Target: a mean nearest-neighbour distance of 2.483 Å for ReWSe3S (P3m1), within 0.001 Å, set by pressure. Runs use PBE+D3(BJ) in VASP. Calculations are available only at 0, 1, 2 and 4 GPa.

Starting at 4 GPa gives 2.471 Å. Because pressure usually brings the atoms closer together, a value that is too low calls for a move to 1 GPa. That setting gives 2.480 Å.

A linear estimate from the last two runs puts the target near 0.0 GPa. The closest setting available is 0 GPa, which gives 2.483 Å. The target of 2.483 Å is met at 0 GPa with 2.483 Å, after three runs.